Using VASP with LDA, we calculate the mean nearest-neighbour distance of 9 crystals that contain silicon one at a time until one comes within 0.0100 Å of 2.7022 Å.

Each candidate's mean atomic mass is known in advance, as the following table shows.

| candidate | mean atomic mass (u) |
|---|---|
| PdSi (Pnma) | 67.25 |
| PdPtIrSi3 (P4mm) | 96.33 |
| ZrWSi (Ima2) | 101.05 |
| Ba3TaGa3Si2O14 (P321) | 47.06 |
| Ga2PdSi2 (P-3m1) | 60.41 |
| NiPtSi2 (Pmc2_1) | 77.49 |
| HfOsSi (P-62m) | 132.27 |
| CoNiSi4 (P4/mmm) | 38.33 |
| LaSiGe (P6_3/mmc) | 79.88 |

Looking at earlier results for crystals that contain silicon, a higher mean atomic mass usually comes with a larger mean nearest-neighbour distance. The search makes use of this. Starting with CoNiSi4, the calculation gives 2.2896 Å. Since the result is below the target, the next candidate should have a higher mean atomic mass. We pick LaSiGe (79.88 u), which gives 2.7074 Å. This is the crystal we were looking for, so the search stops here.